Among crystals that contain oxygen, one crystal with the wanted density

Among 15 crystals that contain oxygen, the search is for a crystal with a density of 5.203 g/cm³, allowing 0.200 g/cm³. Each candidate's density is computed in turn with r2SCAN+D3(BJ)-ATM in the unnamed code. As a guide, the following table gives the mean atomic mass of each crystal, already known.

```
candidate   structure  mean atomic mass (u)
Ba2TiSnO6        Amm2                 53.72
Bi3Te2O         P-3m1                149.69
Mg2SnO4        spinel                 33.05
BaCaSn2O6       I-42m                 51.08
GeO2           rutile                 34.88
CO2            P3_121                 14.67
H2C6S2I2O         P-1                 31.38
YV2InO8           I-4                 36.13
HfSi3O8          P2/m                 32.56
LaTaO4           P2/c                 63.98
Sn2Sb2O7        Fd-3m                 53.90
BaPdS2O          Cmcm                 64.77
ZrHfTiGeO8        I-4                 43.18
K2BrClO6          R3m                 28.95
LaAl2BiO6         R32                 49.78
```

The choice of candidates is guided by a trend seen in earlier results for crystals that contain oxygen, in which a higher mean atomic mass is mostly accompanied by a higher density.

1. The first calculation, for CO2, yields 3.437 g/cm³.
2. The last result lies below the target, which points to a crystal with a higher mean atomic mass. ZrHfTiGeO8, at 43.18 u, produces 6.966 g/cm³.
3. The target should lie near a mean atomic mass of 28.94 u, by a straight line through the last two results. K2BrClO6 has 28.95 u, the nearest value left. The calculation gives 2.962 g/cm³.
4. A linear estimate from the last two results gives a mean atomic mass of about 36.91 u. YV2InO8 is nearest among those left. Its mean atomic mass is 36.13 u, and it gives 5.312 g/cm³.

This is the crystal the search was meant to find, and it took four runs to reach it.